**Memo: minimum direct gap requirement and candidate selection among crystals that contain calcium**

Question: which of 15 crystals that contain calcium has a minimum direct gap of 5.70 eV, within 0.20 eV? The minimum direct gap is calculated for one candidate at a time with HSE06 in VASP.

The table below lists the volume per atom of each candidate, taken from earlier calculations.

| candidate | structure | volume per atom (Å³) |
|---|---|---|
| CaO | rock salt | 13.9 |
| Ca2AuAs | Heusler | 24.0 |
| CaHfN2 | I4_1/amd | 12.8 |
| Ca2ScTaO6 | Fm-3m | 12.9 |
| CaCu2O2 | I4_1/amd | 13.4 |
| SrCa2PN | P4/mmm | 22.5 |
| CaIn2O4 | spinel | 14.3 |
| CaMg2AsP | P3m1 | 22.4 |
| Ca2ZrO4 | I4/mmm | 14.4 |
| CaHfN2 | R-3m | 12.9 |
| CaS2 | Immm | 23.5 |
| Ca2GeO4 | I4/mmm | 11.7 |
| Ca8Bi3PO2 | Amm2 | 25.6 |
| CaSi2O5 | C2/c | 10.1 |
| Ca2HfTiO6 | P4/mmm | 12.5 |

Guided by earlier results for crystals that contain calcium, where a larger volume per atom mostly came with a smaller minimum direct gap, the search picks candidates accordingly. A first calculation for Ca2AuAs returns 0.33 eV. Next, CaSi2O5, picked for its smaller volume per atom of 10.1 Å³ because the last value was too low. It returns 7.17 eV. Too high. Moving to a larger volume per atom, the next candidate is CaIn2O4 (14.3 Å³), which gives 3.56 eV. The next choice follows a straight line through the last two results, which reaches the target at a volume per atom near 11.8 Å³. Nearest remaining is Ca2GeO4 (11.7 Å³), with 5.63 eV. Target of 5.70 eV met. This crystal is the one the search was after.